**Finding the strain along [1-100] under uniaxial stress that gives HfTa2MoC4 (R3m) the wanted mean nearest-neighbour distance**

Task: find the strain along [1-100] under uniaxial stress at which the mean nearest-neighbour distance of HfTa2MoC4 (R3m) reaches 2.186 Å, within 0.002 Å. Calculations use PBEsol in VASP. The calculations cover -3, -1.5, 0, +1.5 and +3 %. No other settings are available.

Start at 0 %. Result: 2.215 Å.

It is known that stretching a crystal usually moves its atoms apart. The value is too high, so -1.5 % is the next setting. It gives 2.200 Å.

A linear estimate puts the target near -2.9 %. The run at -3 %, the nearest available, gives 2.186 Å.

This falls within the tolerance, and the search is done.